I want to find the biaxial strain in the (0001) plane at which MoSeS (P-6m2) has a band gap of 0.73 eV, within 0.02 eV. For this I use PBE+SOC in GPAW 26.7.0. I should add that the structures themselves were relaxed earlier with PBE+D3(BJ), not with the method used for these values. My calculations are limited to the following settings: -0.8, 0, +0.8 and +1.6 %.

At +1.6 % I obtain 0.33 eV. Since the first run sat at the edge of the range and fell short, I can only move in one direction. I take +0.8 % and obtain 0.48 eV.

From a straight line through the two latest points I estimate about -0.53 %. So I run at -0.8 %, the nearest setting available, and find 0.74 eV. The result lies within the tolerance of the target, so I am done after three runs.